HfNbS4 (single layer): finding the biaxial strain in its plane that gives the wanted density of states near the Fermi level

Question: at which biaxial strain in its plane does the density of states near the Fermi level of HfNbS4 (single layer) reach 0.44 states/eV per atom, within 0.01 states/eV per atom? Calculations with WC in FLEUR MaX-R8.1 are used to find out. Structures used here were first relaxed at the PBE level. The available settings are -2, -1, 0, +1 and +2 %, and no others can be run.

Beginning with 0 %, the value comes out at 0.40 states/eV per atom. With the value below target, the next run goes to +1 % to see the trend. It gives 0.44 states/eV per atom. That is within the tolerance of the target, so the search stops here.